In this part we want to find which of 9 crystals of space group Pmmm has a shear modulus of 45.0 GPa, within 3.0 GPa. The shear modulus is calculated for one candidate at a time with PET-OMAD-S in UPET 0.3.1.

For each candidate, the volume per atom is known from previous calculations:

```
candidate,volume per atom (Å³)
Al2AsP,16.971
Hf2SiGeO8,10.675
TiTaMo2,15.843
CsGeI2Cl,36.014
TiSi3O8,8.514
Al5Ru,14.881
HfMoO4F2,15.459
Cd8Te7S,26.093
ZrMoO4F2,15.707
```

Previous results for crystals of space group Pmmm suggest that the volume per atom and the shear modulus tend to move in opposite directions: a larger volume per atom mostly means a lower shear modulus. We let this guide our choice.

We started with CsGeI2Cl, which gives 10.5 GPa. This is too low, so next we tried a crystal with a smaller volume per atom: Cd8Te7S, whose volume per atom is 26.093 Å³. It gives 22.4 GPa. The value is below the target, so we picked Al2AsP, which has a smaller volume per atom (16.971 Å³). Its result is 42.4 GPa. Since this is within the tolerance of the target, we can stop here.